The aim is to find the pressure at which Ti2SiPbO8 (P3m1) has a band gap of 2.526 eV, to within 0.020 eV. Calculations were carried out with r2SCAN in the unnamed code. The available settings are limited to 0, 1, 2, 3 and 4 GPa.

At 0 GPa, the initial calculation yields 2.187 eV.
The value from the first run, taken at an end of the range, was too low. Since the search cannot go further in that direction, it proceeds to 2 GPa, where the value is 2.395 eV.
According to a straight line through the last two values, the target should be met at roughly 3.3 GPa. The run at 3 GPa, the nearest setting available, gives 2.491 eV.
Since the last change was in the correct direction but insufficient, 4 GPa is tried next and yields 2.583 eV.
The search ends without a setting that satisfies the tolerance. The target, 2.526 eV, falls between the results for the adjacent settings 3 GPa and 4 GPa. Of these, 3 GPa comes closest, giving 2.491 eV. Interpolating linearly, the target would be reached at approximately 3.4 GPa.

The following table gives all runs described above, in the order in which they were made.

\begin{tabular}{lr}
\hline
pressure (GPa) & band gap (eV) \\
\hline
0 & 2.187 \\
2 & 2.395 \\
3 & 2.491 \\
4 & 2.583 \\
\hline
\end{tabular}